Controlling the minimum direct gap of ZnS (zinc blende) through the shear strain between [110] and [001]

To determine the shear strain between [110] and [001] at which ZnS (zinc blende) attains a minimum direct gap of 3.664 eV, within 0.010 eV, a series of AK13 calculations was carried out in VASP 6.6.1. All calculations start from geometries that had been relaxed with r2SCAN. Only the settings 0, +2.25, +4.5 and +6.75 % can be examined, as the runs are restricted to these values.

The first calculation, at 0 %, gives 3.727 eV. With the first run placed at one end of the range of settings and its result too high, the remaining candidates all lay on one side, and the following run, at +4.5 %, gave 3.582 eV. Drawing a straight line through the last two points suggests a setting of about +2.0 %. The calculation at +2.25 %, the nearest possible value, gives 3.664 eV. That result falls within the tolerance, which brought the search to an end.